## Matching a target volume per atom within crystals of space group Pm

Which of 8 crystals of space group Pm reaches a volume per atom of 37.357 Å³? A deviation of up to 0.600 Å³ is accepted. The candidates are calculated one after the other, using HSE06 in the unnamed plane-wave code.

Known mean atomic masses of the candidates:

```
candidate     mean atomic mass (u)
MgCd5Te6                     112.7
Cs4Sn4BrCl11                  73.8
Cu2SeC2SN2                    36.3
Li2SeC2SN2                    22.1
AlGaCd2As2S2                  66.9
BaCa7Pb16                    155.5
Gd3YSc4O12                    46.6
Ba7CaPb16                    179.9
```

Earlier results for crystals of space group Pm show a trend. Those with a higher mean atomic mass mostly have a larger volume per atom. This guides the choice of candidates.

The search starts with Cu2SeC2SN2. The calculated volume per atom is 19.181 Å³. The last result is too low. A crystal with a higher mean atomic mass is next. This is BaCa7Pb16, with a mean atomic mass of 155.5 u. It gives 32.035 Å³. Since the value is too low, Ba7CaPb16 follows. Its mean atomic mass of 179.9 u is higher. The calculation gives 37.761 Å³. This crystal is the one sought. The search ends after three runs.